Search over the pressure for a target Young's modulus of PdO (P4_2/mmc)

We searched for the pressure that brought the Young's modulus of PdO (P4_2/mmc) to 70.3 GPa, within 1.0 GPa, using PBEsol calculations performed with Quantum ESPRESSO. The grid of settings comprised 0, 5, 10 and 15 GPa only.

Starting at 0 GPa, we obtained 94.7 GPa.

Since the result from the extreme setting used first was too high, all remaining candidates lay on one side of it. The run with 5 GPa followed and yielded 87.9 GPa.

A straight line through the last two runs reached the target at about 17.9 GPa. The nearest available setting was 15 GPa, which gave 70.5 GPa.

This was within the tolerance, and the search ended.